The question here: at what strain along [1-100] under uniaxial stress does the mean nearest-neighbour distance of CdTe (wurtzite) reach 2.8128 Å, within 0.0004 Å? We answer it with PBEsol calculations in VASP 6.6.1. Only the settings -1, -0.5, 0, +0.5 and +1 % can actually be computed here.

The first run, at 0 %, gives 2.8107 Å. The current value is too low. From physics, stretching a crystal usually moves its atoms apart, so the search moves on to +1 %. The result is 2.8126 Å. This is within the tolerance, and no further runs are needed.